### Tuning the mean nearest-neighbour distance of Sc3Ta3Al2N2 (Amm2) by strain along [100] under uniaxial stress

At which strain along [100] under uniaxial stress does the mean nearest-neighbour distance of Sc3Ta3Al2N2 (Amm2) come to 2.3096 Å, within 0.0005 Å? I settle this with MACE-MPA-0 calculations in MACE 0.3.16. I can run the calculations only at the following settings: 0, +1, +2 and +3 %.

My first calculation is at +2 %, with a result of 2.3061 Å. The result so far is too low. Since stretching a crystal usually moves its atoms apart, I move to +3 %, which gives 2.3095 Å. That meets the target of 2.3096 Å within the tolerance, and the search ends after two runs.